Here the target is a band gap of 4.032 eV for Ta2O5 (Cmmm), within 0.007 eV, and the quantity we vary is the strain along [100] under uniaxial stress. Calculations are done with HSE06@PBE in GPAW. Before the calculations, all structures were relaxed with a different method, PBE. Keep in mind that calculations are available only at -3, -1.5, 0, +1.5 and +3 %, so the answer has to be one of these settings.

We start at 0 % and obtain 3.940 eV.

Too low. To learn which direction helps, we make a second run at −3 % and obtain 4.046 eV.

With the target bracketed by −3 % and 0 %, we choose −1.5 % between them and get 4.010 eV.

The search ends without a match. The neighbouring settings −3 % and −1.5 % give results on either side of 4.032 eV, and both fall outside the tolerance. Of the two, −3 % comes closest, at 4.046 eV. Interpolating linearly between them puts the target at about −2.4 %.